## Selecting a crystal from crystals of space group Amm2 that contain sulfur by its mean nearest-neighbour distance

Among 11 crystals of space group Amm2 that contain sulfur, I look for one whose mean nearest-neighbour distance is 2.5220 Å within 0.0100 Å. Each candidate gets its own PBE calculation in VASP 6.6.1.

The candidates and their known mean atomic mass are as follows.

| candidate | mean atomic mass (u) |
|---|---|
| MoTeSO9 | 33.3 |
| Cd2Hg2SeS3 | 100.1 |
| ZrTiS3O | 41.9 |
| Ba2Zr2Se5S | 88.4 |
| Ag2Au2SeS | 120.1 |
| Cd3CoSe2S2 | 77.3 |
| Zn3CdS4 | 54.6 |
| Cd3CoSe3S | 83.1 |
| MgCd2HgS4 | 72.2 |
| KLiAu2S2 | 84.0 |
| CsHf2AlS5O | 69.3 |

In earlier results for crystals of space group Amm2 that contain sulfur, the mean nearest-neighbour distance was mostly larger when the mean atomic mass was higher. This guides the search.

The first candidate is ZrTiS3O, with a mean nearest-neighbour distance of 2.2652 Å.

The result is below the target. Next is CsHf2AlS5O, with a higher mean atomic mass of 69.3 u, which gives 2.3215 Å.

Since this falls short, the next candidate should have a higher mean atomic mass. I choose Ba2Zr2Se5S, at 88.4 u, and get 2.8208 Å.

A linear estimate from the last two results gives a mean atomic mass of roughly 77.0 u. The closest remaining candidate is Cd3CoSe2S2 (77.3 u), which yields 2.4761 Å.

Drawing a straight line through the last two points, I expect the target near a mean atomic mass of 78.8 u. I take Cd3CoSe3S, at 83.1 u the nearest one left, and get 2.5245 Å.

Cd3CoSe3S meets the target with 2.5245 Å, after five runs.